Candidates: 13 films with (11-20) faces. Target electron affinity 4.483 eV ± 0.060 eV. One calculation per candidate, optB88-vdW, CP2K. Structures relaxed beforehand with PBE.

Known values of band gap from previous calculations, per candidate:

| candidate | crystal structure | film | band gap (eV) |
|---|---|---|---|
| HfAlN2F(11-20) | P-6m2 | 8.3 Å | 0.4 |
| B2PN(11-20) | P3m1 | 5.8 Å | 1.0 |
| Cd2TeSe(11-20) | P3m1 | 9.1 Å | 1.4 |
| Al3Ga2SbAs4(11-20) | R3m | 6.2 Å | 0.3 |
| Ga2PN(11-20) | R3m | 5.3 Å | 0.6 |
| AlGaB2N4(11-20) | P3m1 | 7.2 Å | 2.1 |
| Ge2SnTeSe2(11-20) | P3m1 | 4.2 Å | 1.0 |
| Sc3InN4(11-20) | R-3m | 6.5 Å | 1.0 |
| Al3As2P(11-20) | P3m1 | 4.0 Å | 2.2 |
| Ge4SnC(11-20) | P3m1 | 7.8 Å | 0.2 |
| Pb2SeS(11-20) | R-3m | 4.3 Å | 1.7 |
| TiSiC2(11-20) | P6_3mc | 8.0 Å | 0.9 |
| Al4GaSbAs4(11-20) | R3m | 4.1 Å | 1.8 |

Among films with (11-20) faces, those with a larger band gap have mostly had a smaller electron affinity in earlier results, so the search uses band gap as a guide.

First candidate: Cd2TeSe(11-20). Electron affinity: 4.286 eV.

Below target, so smaller band gap next: B2PN(11-20), band gap 1.0 eV, gives 4.519 eV.

This is the crystal sought. Search closed.